Picking a crystal by surface energy from among films with (111) faces

Our goal is to find, among 13 films with (111) faces, a crystal with a surface energy of 0.8 J/m², to within 0.1 J/m². The surface energy is calculated with PBE in GPAW 26.7.0, one candidate at a time. Earlier calculations give us the mean nearest-neighbour distance of every candidate, as listed here:

```
candidate      crystal structure    film  mean nearest-neighbour distance (Å)
LiZn(111)                  Fd-3m   3.6 Å                                 2.57
K2Te(111)           antifluorite   9.5 Å                                 3.54
AlCu3(111)            Cu3Au type   8.5 Å                                 2.59
Co(111)                      fcc  12.2 Å                                 2.45
VPt3(111)             Cu3Au type   4.5 Å                                 2.55
BaCl2(111)              fluorite  12.8 Å                                 3.19
Cu2O(111)                  Pn-3m   5.0 Å                                 1.86
Ir2P(111)           antifluorite  12.9 Å                                 2.40
Au(111)                      fcc  14.5 Å                                 2.95
Pd(111)                      fcc   4.6 Å                                 2.79
Be2B(111)           antifluorite   7.9 Å                                 1.93
Rb2TeCl6(111)              Fm-3m   6.1 Å                                 2.76
Cu3Au(111)            Cu3Au type   8.8 Å                                 2.63
```

We can use a trend from earlier results: among films with (111) faces, when the mean nearest-neighbour distance goes up, the surface energy mostly goes down. So when the surface energy should be lower, we pick a candidate whose mean nearest-neighbour distance is larger. The first candidate is Cu3Au(111), which gives 1.1 J/m². Too high. Pd(111), whose mean nearest-neighbour distance is 2.79 Å, is larger in mean nearest-neighbour distance and gives 1.3 J/m². With Pd(111) we actually got further from the target, which the rule of thumb didn't predict. Clearly the mean nearest-neighbour distance doesn't decide everything. Since the result is too high, Au(111) is chosen next for its larger mean nearest-neighbour distance of 2.95 Å. Its calculated value is 0.7 J/m². So this crystal is the one we wanted, and we are done.